**The biaxial strain in the (001) plane at which Ti2NbN3 (I4/mmm) reaches a target density**

We ask at which biaxial strain in the (001) plane the density of Ti2NbN3 (I4/mmm) reaches 6.674 g/cm³, within 0.020 g/cm³. We answer this with PBEsol calculations in VASP 6.6.1. Calculations are available only at -1.2, 0, +1.2 and +2.4 %.

We start at 0 %. This gives 6.550 g/cm³. The result to date is too low. The next step follows from the fact that stretching a crystal usually lowers its density. Setting −1.2 % gives 6.679 g/cm³.

This is within the tolerance, so no further run is needed. The exact value 6.674 g/cm³ corresponds to roughly −1.15 %, by interpolation between the runs.